The search covers 11 crystals that contain copper, of which one with a formation energy of -1.26 eV/atom, to within 0.09 eV/atom, is required. Each candidate is calculated individually with PBEsol in VASP. Earlier calculations provide the mean nearest-neighbour distance for every candidate, as given in the following table.

| candidate | structure | mean nearest-neighbour distance (Å) |
|---|---|---|
| Cu3Ru | Cu3Au type | 2.571 |
| ZnCu2SiS4 | Pmn2_1 | 2.195 |
| In2Cu2SeS3 | C2 | 2.347 |
| Sc2Al3InCu3O12 | Cm | 1.921 |
| CoNi2Cu | Pmm2 | 2.427 |
| Cu2AgRu | I-4m2 | 2.647 |
| ZrCu2WO6 | R-3 | 1.961 |
| Cu2AsBr | P3m1 | 2.321 |
| Al2CuS2O2 | Imma | 2.026 |
| CuSbS2 | R-3m | 2.577 |
| MgCu3O4 | Amm2 | 1.916 |

For crystals that contain copper, earlier results suggest that a larger mean nearest-neighbour distance usually accompanies a higher formation energy, and the candidates are chosen with this in mind.

ZnCu2SiS4 is calculated first and gives -0.59 eV/atom. To lower the result, the search moves to a smaller mean nearest-neighbour distance, selecting ZrCu2WO6 (1.961 Å). The value obtained is -1.97 eV/atom. Drawing a straight line through the two most recent results, the target corresponds to a mean nearest-neighbour distance of approximately 2.081 Å. The closest remaining candidate is Al2CuS2O2, at 2.026 Å, which gives -1.50 eV/atom. The search concluded without a result after three runs. Taken together with the guiding criterion, the computed values indicate a mean nearest-neighbour distance between 2.026 Å and 2.195 Å for the sought crystal, but no untried candidate lies within that range. Of the crystals studied, Al2CuS2O2 came nearest, with -1.50 eV/atom.